### Which of the crystals that contain germanium has the wanted minimum direct gap

Using LDA in Quantum ESPRESSO, we calculate the minimum direct gap of 12 crystals that contain germanium one by one until one reaches 0.9 eV, within 0.2 eV. All structures were first relaxed with r2SCAN. Only then were the listed properties calculated, with a different method.

The table below lists each candidate with its mean atomic mass, which is known in advance.

```json
[
  {"candidate": "SiGeO4 (I-4)", "mean atomic mass (u)": 27.5},
  {"candidate": "Si5Ge (P-3m1)", "mean atomic mass (u)": 35.5},
  {"candidate": "GeO2 (rutile)", "mean atomic mass (u)": 34.9},
  {"candidate": "GeSn5N8 (F-43m)", "mean atomic mass (u)": 55.6},
  {"candidate": "SiGeSn2O8 (I-4m2)", "mean atomic mass (u)": 38.8},
  {"candidate": "Ge2Sb2S5 (Cm)", "mean atomic mass (u)": 61.0},
  {"candidate": "Si3Ge (C2/m)", "mean atomic mass (u)": 39.2},
  {"candidate": "Ge2Sb2Se5 (Cm)", "mean atomic mass (u)": 87.1},
  {"candidate": "LiGeBO4 (I-4)", "mean atomic mass (u)": 22.1},
  {"candidate": "SiGe (wurtzite)", "mean atomic mass (u)": 50.4},
  {"candidate": "BaGeO3 (P2_12_12_1)", "mean atomic mass (u)": 51.6},
  {"candidate": "Na2GeS3 (Cmc2_1)", "mean atomic mass (u)": 35.8}
]
```

To choose among the candidates, we use what earlier results for crystals that contain germanium show: a higher mean atomic mass mostly comes with a smaller minimum direct gap. The first candidate is GeO2, with a minimum direct gap of 1.7 eV. Since the result lies above the target, we turn to a crystal with a higher mean atomic mass. This is SiGeSn2O8, at 38.8 u, and it gives 1.7 eV. That is too high, so the next candidate has a higher mean atomic mass: SiGe, with 50.4 u. It gives 0.4 eV. That is too low, so the next candidate has a lower mean atomic mass: Si3Ge, with 39.2 u. It gives 0.8 eV. The search ends with this crystal, after four runs.